Control of strain normal to the plane in Zn3HgS4 (P3m1) by biaxial strain in the (0001) plane

This section searches for the biaxial strain in the (0001) plane that gives Zn3HgS4 (P3m1) a strain normal to the plane of 2.1 %, with a tolerance of 0.2 %. All runs use Stillinger-Weber, as implemented in LAMMPS. The available settings are limited to -2, -1, +1 and +2 %.

At +1 %, the first run yields -1.0 %.

The value so far is too low. Since a crystal that is stretched in a plane usually gets thinner across it, the next setting is -2 %, which gives 2.2 %. This run is within the tolerance, and the search concludes after two runs.